Search among crystals of four elements for a target effective electron mass

Which of 9 crystals of four elements has an effective electron mass of 0.585 mₑ, within 0.020 mₑ, is determined with revPBE+D3(BJ) in SIESTA, the effective electron mass being calculated for one candidate at a time. Earlier calculations give the following values of the minimum direct gap for the candidates.

| candidate | structure | minimum direct gap (eV) |
|---|---|---|
| ZnCd2Te2Se | P3m1 | 0.701 |
| Sr2BBrN2 | R-3m | 3.265 |
| Li2PNO2 | Cmc2_1 | 6.098 |
| Ga8Te2Se3S3 | P3m1 | 0.410 |
| Ga3SbAsP | Imm2 | 0.451 |
| SrMgTeSe | R3m | 2.201 |
| Al8Te2Se3S3 | P3m1 | 1.349 |
| MgCd2Te2Se | P3m1 | 0.775 |
| CaMgTeSe | R3m | 2.327 |

Earlier results for crystals of four elements indicate that a larger minimum direct gap mostly comes with a larger effective electron mass, and the candidates are chosen with this in mind.

The search starts with Ga8Te2Se3S3, giving 0.113 mₑ.

This is too low, so a crystal with a larger minimum direct gap is taken next: Sr2BBrN2, with 3.265 eV. It gives 0.394 mₑ.

As the value is too low, Li2PNO2 is calculated next, its minimum direct gap being larger at 6.098 eV. The result is 0.572 mₑ.

The target value of 0.585 mₑ is reached with this crystal, after three runs in total.